**Finding the biaxial strain in the (0001) plane that gives AlGaInN3 (P3m1) a chosen volume per atom**

The aim is to find the biaxial strain in the (0001) plane for which AlGaInN3 (P3m1) has a volume per atom of 12.721 Å³, with a tolerance of 0.020 Å³. Each run is a calculation with PBE in GPAW 26.7.0. Calculations are available only at the following settings: -2.4, -1.6, -0.8 and 0 %.

The first run, at 0 %, gives 12.872 Å³. We know that stretching a crystal usually gives it more volume. With the value too high, the next run uses -0.8 % and gives 12.717 Å³. That is close enough to the target of 12.721 Å³, and the search ends after two runs.